We look for the biaxial strain in its plane at which Sb2Te3 (single layer) has a maximum zone-centre phonon frequency without LO shift of 183.57 cm⁻¹. A deviation of up to 0.80 cm⁻¹ is accepted. Each run is a MACE-MPA-0+D3(BJ) calculation with MACE 0.3.16. The list of possible settings is fixed: -3, -1.5, 0, +1.5 and +3 %. Runs at other settings are not possible.

The search begins at 0 %, with a result of 179.33 cm⁻¹. The result lies below the target. A second run at +1.5 % should show the direction. It gives 176.22 cm⁻¹. A straight line through the last two points hits the target near -2.0 %. Running at -1.5 %, the closest setting, gives 183.71 cm⁻¹. This matches 183.57 cm⁻¹ within the tolerance. No further runs are needed.